We look for the share of S replaced by Se that brings the mean nearest-neighbour distance of MoTeS (single layer) to 2.504 Å, allowing a deviation of 0.003 Å. The runs are LDA calculations carried out in CP2K. Calculations are available only at 0, 25, 50, 75 and 100 %, so the answer has to be chosen from among these settings.

We begin at 75 % and obtain 2.538 Å. The value is above the target, but one run alone does not show the direction, so we try 25 % next and obtain 2.512 Å.

Drawing a straight line through the last two results, we expect the target near 10 %. We therefore run at 0 %, the closest available setting, and obtain 2.505 Å. With this result inside the tolerance, the search is finished.